## Setting the minimum optical phonon frequency of Al2Ga (I4/mmm) by varying the pressure

We determine the pressure at which Al2Ga (I4/mmm) has a minimum optical phonon frequency of 116 cm⁻¹. The tolerance is 1 cm⁻¹. Calculations use PBEsol as implemented in GPAW. Calculations are available only at 0, 2.5, 5 and 7.5 GPa.

At 5 GPa, the first calculation yields 107 cm⁻¹. The result lies below the target. A second run at 7.5 GPa is needed to find the direction. It yields 116 cm⁻¹. This is within the tolerance, so no further run is needed.